### Finding the strain along [100] under uniaxial stress that gives Ga2In2AsN3 (Pm) a chosen uniaxial stress

I want to find the strain along [100] under uniaxial stress at which Ga2In2AsN3 (Pm) has a uniaxial stress of 1.44 GPa, within 0.30 GPa. For this I use PBE in VASP 6.6.1. Keep in mind that the only settings I am able to compute are -1.5, -0.75, +0.75 and +1.5 %.

I begin at -1.5 %, which gives -2.68 GPa. So far the result is too low, and I know that more stretching needs more tensile stress. That points me to -0.75 %. It gives -1.25 GPa. Drawing a straight line through the last two results, I expect the target near +0.66 %. I take the closest available setting, +0.75 %, and get 1.29 GPa. This is near enough to 1.44 GPa, and the search is finished.